The biaxial strain in the (100) plane at which the density of Hf4NbN5 (I4/mmm) reaches 12.94 g/cm³, within 0.04 g/cm³, is sought. It is determined by calculations with PET-OMat-S in UPET. Only the settings -2.4, -1.2, 0, +1.2 and +2.4 % can be used for runs.

A first calculation is made at 0 %, with the result 12.61 g/cm³.

The current value being too low, the next setting is taken on the side indicated by the fact that stretching a crystal usually lowers its density. At −1.2 %, 12.79 g/cm³ is found.

The last two runs, joined by a straight line, put the target at roughly −2.2 %. The run is made at −2.4 %, the nearest available setting, and gives 12.97 g/cm³.

Agreement with the target within the tolerance is reached, and the search is closed, three runs having been made.

All runs are summarised in the following table, in chronological order.

| strain (%) | density (g/cm³) |
|---|---|
| 0 | 12.61 |
| −1.2 | 12.79 |
| −2.4 | 12.97 |